Objective: find the share of Si replaced by Ge at which the maximum zone-centre vibration frequency of Si (diamond) reaches 276 cm⁻¹, within 10 cm⁻¹. Method: PET-OMat-S calculations in UPET. Only the settings 0, 12.5, 50, 75 and 100 % can be run.

At 12.5 %, the first result is 494 cm⁻¹. The result is above the target. A second run at 0 % is needed to see which way to go, and it gives 506 cm⁻¹.

The last step went in the wrong direction. The next run is at 50 %, on the other side. It gives 399 cm⁻¹. The step was too small. Going further, to 100 %, gives 277 cm⁻¹. This is within tolerance of the target, and the search ends.